We look among 9 crystals of space group I4_1/a for one whose mean nearest-neighbour distance is 2.514 Å, to within 0.030 Å. Each candidate is calculated separately with SevenNet-l3i5 in SevenNet 0.13.0.

For each candidate we already have the mean atomic mass:

| candidate | mean atomic mass (u) |
|---|---|
| CaSO4 | 22.7 |
| YMn2O4 | 37.5 |
| MgCu2O4 | 30.8 |
| HfGeSe4 | 94.5 |
| AgReO4 | 59.7 |
| BiAsSe4 | 100.0 |
| ZrTiO4 | 33.8 |
| ZrSnO4 | 45.7 |
| HfSnS4 | 70.9 |

The choice is guided by earlier results for crystals of space group I4_1/a, in which a higher mean atomic mass mostly meant a larger mean nearest-neighbour distance. We start with HfGeSe4, which gives 2.568 Å. Too high, so we go to a lower mean atomic mass: HfSnS4 (70.9 u), which gives 2.513 Å. This crystal meets the condition, and the search ends here.